# Finding the biaxial strain in the (001) plane that gives AlCuAgPt (Pmmm) the wanted Fermi velocity

For AlCuAgPt (Pmmm) we search for the biaxial strain in the (001) plane that gives a Fermi velocity of 7.29 ×10⁵ m/s within 0.01 ×10⁵ m/s. Each run is a WC calculation in FLEUR. Keep in mind that the geometries were taken from an r2SCAN relaxation done beforehand. Runs are possible only at -1.6, -0.8, 0, +0.8 and +1.6 %.

Our first setting is +1.6 %. It gives 7.08 ×10⁵ m/s. The first run sat at one end of the available range and came out too low, so only settings on one side remain. The next run uses 0 % and gives 7.22 ×10⁵ m/s.

From the last two runs, a straight line predicts the target at roughly -0.80 %. The nearest setting on offer is -0.8 %. It yields 7.29 ×10⁵ m/s. This is close enough. The answer is -0.8 %, with 7.29 ×10⁵ m/s.